This memo describes a search among 12 crystals of space group P3m1 for one with an elastic constant C13 of 29.60 GPa, within 6.00 GPa. Candidates are calculated one by one with PET-OMAD-S in UPET. Earlier calculations provide the volume per atom for each candidate. These values are given in the following table.

\begin{tabular}{lr}
\hline
candidate & volume per atom (Å³) \\
\hline
TaW2Mo3N6 & 11.78 \\
B3Sb2As & 16.39 \\
Cd2HgTe3 & 34.39 \\
Ge5Sn7 & 29.58 \\
NbWC & 13.00 \\
HfTi5CN5 & 9.75 \\
GePb5C4 & 20.53 \\
Zr2Si4Ge3C3 & 17.41 \\
InCuAu2Bi & 20.43 \\
Zn2BeSeS2 & 18.53 \\
MgZn2S3 & 20.28 \\
HfMoPC & 13.41 \\
\hline
\end{tabular}

Among crystals of space group P3m1, a larger volume per atom has in earlier results mostly gone with a lower elastic constant C13. The choice of candidates is guided accordingly.

The first candidate is Zn2BeSeS2, whose elastic constant C13 comes out as 43.17 GPa. Since the result exceeds the target, the next candidate should have a larger volume per atom. This is MgZn2S3 (20.28 Å³), which gives 42.26 GPa. To lower the result, the next crystal has a larger volume per atom: InCuAu2Bi, at 20.43 Å³. Its calculation gives 72.00 GPa. Contrary to the rule of thumb, the result for InCuAu2Bi is further from the target than before. This shows that the volume per atom is not all that matters, and the search goes on. With the result too high, a candidate with a larger volume per atom is selected, namely GePb5C4 at 20.53 Å³. It yields 51.37 GPa. The result lies above the target, so Ge5Sn7 is taken next because of its larger volume per atom of 29.58 Å³. It gives 28.34 GPa. This crystal meets the target of 29.60 GPa within the tolerance and is the one sought.